The question here is which share of In replaced by Al gives InN (wurtzite) a mean nearest-neighbour distance of 2.169 Å, within 0.010 Å, and we settled it with MACE-MPA-0+D3(BJ) calculations in MACE 0.3.16. The available runs are restricted to 0, 25, 50, 87.5 and 100 %, and intermediate settings were not computed.

We started at 87.5 %, which gives 1.901 Å. Since the value is too low and one run cannot tell which way to go, we checked 100 % as well and found 1.890 Å. That step went the wrong way, so we moved to 50 %, on the other side, which gives 1.955 Å. Since the value moved toward the target without reaching it, we went on to 25 %, which yields 1.993 Å. That step went the right way but not far enough, so we moved further to 0 %, which gives 2.172 Å. The result falls within the tolerance, so no further runs are needed. In total the search took five runs.